### Selecting among crystals of two elements a crystal with a prescribed minimum optical phonon frequency

Using PET-OMAD-S in UPET 0.3.1, the minimum optical phonon frequency is calculated for one candidate after another, in order to find which of 12 crystals of two elements reaches 35 cm⁻¹ within 3 cm⁻¹.

The volume per atom of each candidate is known from earlier calculations and is listed below.

| candidate | structure | volume per atom (Å³) |
|---|---|---|
| Ge9Sn | R3m | 24.0 |
| ZnAg3 | Cu3Au type | 15.9 |
| Li3Au | Fm-3m | 15.0 |
| Ag5Pt3 | R-3m | 15.8 |
| Nb2W3 | Fmmm | 16.4 |
| Re2Pb | I4/mmm | 18.0 |
| TiW6 | Fmmm | 15.7 |
| TiAu4 | I4/m | 16.5 |
| Ge5Sn | I-4m2 | 24.7 |
| Hg2Pt | P4/mmm | 21.7 |
| Si5Ge | P3m1 | 20.4 |
| NaAu2 | cubic Laves | 19.7 |

The choice is guided by earlier results for crystals of two elements: where the volume per atom is larger, the minimum optical phonon frequency mostly takes a smaller value.

For TiAu4, the first candidate, the calculation gives 71 cm⁻¹. Since the value is too high, a candidate with a larger volume per atom is chosen, namely NaAu2 (19.7 Å³). The calculation gives 52 cm⁻¹. A straight line through the last two results puts the target at a volume per atom of about 22.6 Å³. Of the crystals left, Hg2Pt comes nearest, with 21.7 Å³. It gives 49 cm⁻¹. As the value exceeds the target, the next candidate should have a larger volume per atom. This is Ge9Sn, at 24.0 Å³, which gives 34 cm⁻¹. This crystal therefore satisfies the condition, and the search ends after four runs.